The aim here is to find the biaxial strain in the (0001) plane that gives WSeS (P-6m2) a volume per atom of 17.256 Å³, within 0.050 Å³. I ran the calculations with GFN1-xTB in tblite. Runs can be done at -3, -2, -1 and 0 % and at no other setting.

My first run was at 0 %. It gave 17.852 Å³. At this point the result was too high. It is known that stretching a crystal usually gives it more volume, and that told me which side to search on. The next setting was -2 %, with a result of 17.255 Å³. Since this lies within the tolerance, no further runs were needed. The search took two runs in total.